Our candidates are 14 crystals of four elements. The goal is a formation energy of −3.01 eV/atom, within 0.10 eV/atom. Each calculation uses PBE in the unnamed code and covers one crystal.

First, the mean nearest-neighbour distance of every candidate. Earlier calculations give these values:

```
candidate    structure  mean nearest-neighbour distance (Å)
Sr2HfTaO6       P4/mmm                                 2.21
VIr2RuO8          Cmm2                                 1.95
AlGaIn2P4           Cm                                 2.43
La4Mg3InAg8      Pm-3m                                 3.13
La2TiMnS6        Fm-3m                                 2.52
PdPt5Si5Ge          Pm                                 2.46
LaGdV2O8         I-4m2                                 1.84
Y4AlGaN6            Cm                                 2.07
Al4In2As5P          Cm                                 2.47
Al2In6AsN7          Cm                                 2.10
La2AlFeO6       P4/mmm                                 2.06
Al3GaIn4O12         R3                                 1.96
Y3Au3SeS5           R3                                 2.60
Zn3CdTe2S2        Cmm2                                 2.50
```

To choose, we use what earlier results show for crystals of four elements. Those with a larger mean nearest-neighbour distance mostly have a higher formation energy as well. First up is VIr2RuO8, with a formation energy of −1.23 eV/atom. We are above the target. So we look for a smaller mean nearest-neighbour distance. LaGdV2O8, at 1.84 Å, gives −3.03 eV/atom. That is close enough to −3.01 eV/atom. This crystal is the one we wanted.